Which of 14 crystals that contain vanadium has a Young's modulus of 101.2 GPa, to within 10.0 GPa? We calculate the Young's modulus for one candidate at a time, using SevenNet-l3i5 in SevenNet. We start from what earlier calculations have already established, namely the formation energy of each candidate, given in the table that follows.

```
candidate             formation energy (eV/atom)
ZrTi2VN4 (C2/m)                          −1.5302
Ta4VC5 (R-3m)                            −0.5879
Hf2VRe3 (P6_3/mmc)                       −0.4215
V6AlP (Pm-3)                             −0.3893
VCu2Ge (P4/mmm)                           0.0259
VNiSi (half-Heusler)                     −0.3599
VNi2Pd3Si3 (Amm2)                        −0.5445
NbVC (P3m1)                              −0.4099
V2NiPt5Si8 (Pm)                          −0.6130
Nb4VN5 (I4/m)                            −0.9285
TaNbV2P4 (Cm)                            −0.8328
Ti2VCN2 (P3m1)                           −1.2912
ScVNi2 (P4/mmm)                          −0.3030
TaNbVSi6 (P2)                            −0.4763
```

Earlier results for crystals that contain vanadium show that formation energy and Young's modulus mostly move in opposite directions, so that a higher formation energy tends to go with a smaller value of Young's modulus. We use this to guide the choice among the candidates.

For NbVC, our first candidate, the result is 187.9 GPa. We are above the target and therefore move to a higher formation energy. For VCu2Ge, at 0.0259 eV/atom, we find 107.7 GPa. This is the crystal we were looking for, and it took two runs to find it.